For ZnAu2SiS4 (I-42m), the question was at which pressure its lattice parameter a would equal 5.15 Å, within 0.01 Å. It was answered with r2SCAN calculations run in VASP. Runs were possible only at 0, 2, 4 and 6 GPa.

The first run, at 0 GPa, gave 5.29 Å. At this point the result was too high. It is known that pressure usually shortens the lattice parameters, so the search moved to 4 GPa. This gave 5.19 Å. A linear estimate from the last two runs put the target at about 5.6 GPa, so the next run was at 6 GPa, the closest setting available. It gave 5.14 Å. The result matched the target of 5.15 Å within the tolerance, and no further runs were made.